Searching crystals of space group R-3m that contain oxygen for a target maximum zone-centre phonon frequency without LO shift

Which of 14 crystals of space group R-3m that contain oxygen has a maximum zone-centre phonon frequency without LO shift of 476.2 cm⁻¹, within 10.0 cm⁻¹? Maximum zone-centre phonon frequency without LO shift is calculated one candidate at a time with SevenNet-0 in SevenNet 0.13.0.

Each candidate already has a calculated mean nearest-neighbour distance, listed below.

| candidate | mean nearest-neighbour distance (Å) |
|---|---|
| Sn2NO | 2.4887 |
| Mg4Zn3O7 | 2.1399 |
| Au2IO3 | 2.2248 |
| LuAgO2 | 2.1297 |
| Zr3GeO8 | 2.1332 |
| NaCu3O2 | 1.8993 |
| NaBiO2 | 2.4657 |
| Au2BrO3 | 2.2141 |
| NaAlO2 | 2.0569 |
| MnPtO2 | 2.0211 |
| LiBiO2 | 2.3827 |
| Au2O3F | 2.1214 |
| NaCoO2 | 2.0490 |
| LiCoO2 | 1.9815 |

In earlier results for crystals of space group R-3m that contain oxygen, the maximum zone-centre phonon frequency without LO shift is mostly lower when the mean nearest-neighbour distance is larger. This is used to pick candidates.

Beginning with NaBiO2, the result is 391.9 cm⁻¹.

The result is too low, so Au2IO3 follows, its mean nearest-neighbour distance smaller at 2.2248 Å. Result 460.9 cm⁻¹.

The last two results, joined by a straight line, reach the target at a mean nearest-neighbour distance of approximately 2.1714 Å. The next candidate is therefore Mg4Zn3O7 (2.1399 Å), giving 588.6 cm⁻¹.

Linear estimate from the last two results: mean nearest-neighbour distance about 2.2146 Å. Closest remaining is Au2BrO3, at 2.2141 Å, giving 481.6 cm⁻¹.

It is within tolerance, so this is the crystal sought.